### Share of S replaced by Br as a means of setting the lattice parameter a of Zn2GaCuS4 (I-42m)

We seek the share of S replaced by Br at which the lattice parameter a of Zn2GaCuS4 (I-42m) equals 5.3617 Å to within 0.0060 Å. The calculations use MACE-MPA-0+D3(BJ) as implemented in MACE 0.3.16. Runs are limited to 0, 6.25, 12.5 and 25 %, and no intermediate settings are available.

We begin at 6.25 %, which gives 5.3840 Å.
This is too high, and a single run does not show which way to go, so a second run is made at 25 %. It gives 5.4718 Å.
From the last two runs, a linear estimate puts the target at roughly 1.5 %. The run at 0 %, the nearest available setting, gives 5.3600 Å.
The result is within the tolerance of the target value, so no further runs are needed.